The isotropic strain at which GaN (wurtzite) reaches a target width of the top valence band

Which isotropic strain gives GaN (wurtzite) a width of the top valence band of 2.49 eV, within 0.01 eV? We address this with PBE calculations in the unnamed plane-wave code. Calculations are available only at 0, +0.6, +1.2 and +1.8 %.

Our first run uses 0 % and returns 2.67 eV. At the edge of the available range, the first setting gives a value above the target. The search is thus restricted to one side. Setting +1.2 % is tried next and yields 2.55 eV. Fitting a straight line to the last two points gives roughly +1.80 %. The nearest setting we can use is +1.8 %. It returns 2.50 eV. With this result inside the tolerance, the search stops.

A complete list of runs, in order of execution, follows.

| strain (%) | top valence band width (eV) |
|---|---|
| 0 | 2.67 |
| 1.2 | 2.55 |
| 1.8 | 2.50 |